The aim is to identify which of 11 crystals that contain scandium has a maximum zone-centre phonon frequency without LO shift of 788.7 cm⁻¹, within 20.0 cm⁻¹. The maximum zone-centre phonon frequency without LO shift is calculated for one candidate at a time, using PET-OMAD-S in UPET. The table below lists the previously calculated bulk modulus for each of the candidates.

```
candidate	bulk modulus (GPa)
YScN2 (C2)	172
YSc6InN8 (Cmmm)	192
Y3Sc2InSb6 (P3m1)	62
Sc2Si2O7 (C2/m)	164
ScAl6GaN8 (Pm)	187
Sc4AlN5 (R-3m)	209
Sc7GaN8 (Cmmm)	191
YSc4N5 (R-3m)	194
LuScPt2Bi2 (R3m)	100
NaScS2 (R-3m)	53
LaScP (I4/mmm)	74
```

The selection of candidates is guided by earlier results for crystals that contain scandium, in which a higher bulk modulus mostly goes with a higher maximum zone-centre phonon frequency without LO shift.

1. Starting with Y3Sc2InSb6, the result obtained is 224.0 cm⁻¹.
2. This is too low, so a crystal with a higher bulk modulus is chosen next: ScAl6GaN8, with a bulk modulus of 187 GPa. It gives 796.7 cm⁻¹.

This is the crystal that was sought, and the search concludes here.